Finding the pressure that gives BeS (wurtzite) a chosen volume per atom

The question is at which pressure the volume per atom of BeS (wurtzite) reaches 13.97 Å³, within 0.04 Å³. Calculations with PBEsol in the unnamed plane-wave code answer it. The available runs are limited to -2, -1, 0, 0.3, 0.7, 1.5, 3, 5, 7.5 and 10 GPa.

A first run is made at 0 GPa. The result is 14.18 Å³.

So far the value is too high. It is known that pressure lowers the volume per atom. The search therefore moves to 1.5 GPa, which gives 13.96 Å³. That is within the tolerance, so no further run is needed.